For Ti3TaSi4 (Pmmm), the question is which strain along [001] under uniaxial stress gives a mean nearest-neighbour distance of 2.590 Å within 0.001 Å. It is answered with MACE-MPA-0 calculations, run in MACE. Runs are possible at -3.6, -2.4, -1.2 and 0 %, and not at any setting in between.

Starting at −3.6 %, the calculation gives 2.568 Å. Here the value is too low, and stretching a crystal usually moves its atoms apart. This points to −2.4 % as the next setting, which yields 2.574 Å.

A linear estimate from the last two results places the target near +0.8 %, so the next run is at 0 %, the closest setting. It gives 2.590 Å. Since this falls within the tolerance, the search is complete after three runs.